## Search over strain along [0001] under uniaxial stress for a specified effective hole mass of MgCdSn2O6 (R3)

Target for this series: an effective hole mass of 2.14 mₑ for MgCdSn2O6 (R3), within 0.01 mₑ, by adjusting the strain along [0001] under uniaxial stress. Calculations are done with r2SCAN in VASP 6.6.1. It should be recorded that runs were possible at 0, +1.5, +3 and +4.5 % and at no other settings.

Starting at 0 %, the calculation yielded 2.24 mₑ. Because the first run was made at the extreme setting and its result was too high, the search can proceed in one direction only. The run at +1.5 % followed and gave 2.22 mₑ. The target was approached but not reached. The next run was therefore made further along, at +3 %, and it gave 2.18 mₑ. A linear estimate from the last two results places the target near +4.5 %. The run at +4.5 %, the closest setting available, gave 2.15 mₑ. The target is thus met within the tolerance, and the search concludes.